Which of the crystals that contain gallium has the wanted elastic constant C12

This page tracks a search among 11 crystals that contain gallium. The goal is an elastic constant C12 of 127.25 GPa, give or take 4.00 GPa. Candidates are calculated one by one with PBE in VASP.

The table below shows the volume per atom for each candidate. These values come from earlier calculations.

| candidate | structure | volume per atom (Å³) |
|---|---|---|
| Al4GaInSb6 | P3m1 | 31.177 |
| AlGa2P3 | P3m1 | 20.855 |
| Al2GaAs2N | P3m1 | 18.884 |
| GaAlAs2 | R3m | 23.666 |
| ScGa2BiO6 | R3 | 11.843 |
| Ga2AsN | P-4m2 | 17.129 |
| YGaO3 | P3m1 | 13.273 |
| Sc3GaN4 | P-43m | 13.956 |
| Al3GaIn2Sb6 | P3m1 | 32.220 |
| GaInN2 | R-3m | 11.394 |
| Ga7As2P5 | R3m | 21.630 |

The choice is guided by earlier results for crystals that contain gallium. They show that a larger volume per atom mostly comes with a lower elastic constant C12. Candidate 1 is GaInN2. It gives 178.39 GPa. Since the value is too high, we look for a larger volume per atom. Al2GaAs2N has 18.884 Å³. It gives 71.77 GPa. A straight line through the last two points hits the target near a volume per atom of 14.987 Å³. The best remaining match is Sc3GaN4, at 13.956 Å³. Its result is 124.86 GPa. This crystal matches the target within the tolerance. The search is done.